The task is to find the share of Cs replaced by Rb at which CsGaS2 (C2/c) has a mean nearest-neighbour distance of 2.632 Å, within 0.003 Å. I use PBE+D3 calculations in SIESTA 5.4.2 for it. I can run the calculations at 0, 25, 50, 75 and 100 % and at no other settings.

My first run is at 75 %. It gives 2.618 Å. The value lies below the target. To find the direction, I add a run at 50 %, which gives 2.634 Å. This meets the target 2.632 Å within the tolerance, so no further runs are needed. Interpolating between the runs, exactly 2.632 Å would come at about 53.1 %.